The question here is which of 11 crystals of space group R-3m that contain boron has a Young's modulus of 400 GPa, within 10 GPa. I calculated the Young's modulus for one candidate at a time with PBEsol in VASP.

The formation energy of each candidate is known from earlier calculations and is listed in the following table.

```
candidate  formation energy (eV/atom)
Mg2Ni3B                       -0.2286
V2MoB6                        -0.6405
ScTi2B6                       -1.0359
TaW2B6                        -0.3333
Lu2YB6                        -0.6978
HfTi2B6                       -1.0888
TiNb2B6                       -0.9225
ZrTa2B6                       -0.8453
HfNbB2                        -0.5664
Ti2NbB6                       -1.0305
TaAl2B6                       -0.2574
```

Among crystals of space group R-3m that contain boron, a higher formation energy has mostly gone with a lower Young's modulus in earlier results. This guided the choice of candidates.

I began with Ti2NbB6, which gave 585 GPa. As the result was above the target, the next candidate needed a higher formation energy. V2MoB6, with -0.6405 eV/atom, gave 533 GPa. The value was too high. TaW2B6 has a higher formation energy (-0.3333 eV/atom) and gave 392 GPa. That places the crystal within the tolerance, and the search among the candidates ended there.